At which biaxial strain in the (0001) plane does the mean nearest-neighbour distance of Sc2InN3 (P-3m1) reach 2.298 Å, within 0.001 Å? Calculations with CHGNet 0.3.0 in the chgnet package answer this. Only the settings 0, +1, +2 and +3 % are available for calculation.

At +2 %, the calculation returns 2.291 Å. The value so far is too low. Since stretching a crystal usually moves its atoms apart, the next run moves to +3 %, which gives 2.298 Å. That is within the tolerance, so the search stops here.